**Screening crystals of space group Pmm2 for a target mean nearest-neighbour distance**

For 9 crystals of space group Pmm2, the mean nearest-neighbour distance is calculated with r2SCAN+rVV10 in the unnamed code, candidate by candidate, until one reaches 1.972 Å within 0.020 Å. For all candidates, the mean atomic mass is known beforehand:

| candidate | mean atomic mass (u) |
|---|---|
| TiTaMo2O8 | 45.73 |
| MgGe5O6 | 40.29 |
| ReMo3Se8 | 92.15 |
| Si5Pb3 | 95.25 |
| NbWSe3S | 90.95 |
| SrZr2PbO6 | 57.33 |
| MgGeSn4O6 | 55.65 |
| Si2GeC | 35.20 |
| MgGe4SnO6 | 44.13 |

The choice of candidate follows a trend from earlier results for crystals of space group Pmm2: where the mean atomic mass is higher, the mean nearest-neighbour distance is mostly larger as well.

1. For SrZr2PbO6, the first candidate, the result is 2.150 Å.
2. The result is too high, so the next candidate has a lower mean atomic mass: MgGe5O6, with 40.29 u. It gives 1.951 Å.
3. The last two results define a straight line that meets the target at a mean atomic mass of about 42.09 u. The nearest remaining candidate, MgGe4SnO6 at 44.13 u, yields 1.964 Å.

That is within the tolerance, which ends the search with this crystal.